At which biaxial strain in the (001) plane does the density of LaLuO3 (P2_1/m) come to 8.20 g/cm³, give or take 0.01 g/cm³? We answer this with MACE-MPA-0 runs in MACE. The available settings are limited to -1, 0, +1 and +2 %, and the answer must be sought among these.

At +1 % the first run comes out at 8.16 g/cm³. With the value too low and knowing that stretching a crystal usually lowers its density, we step over to 0 %. That run gives 8.22 g/cm³. No setting hits the target. 0 % and +1 % are neighbours and their results bracket 8.20 g/cm³, yet both miss the tolerance. Best of the two is 0 % with 8.22 g/cm³. Interpolating linearly, the target would be reached at about +0.3 %.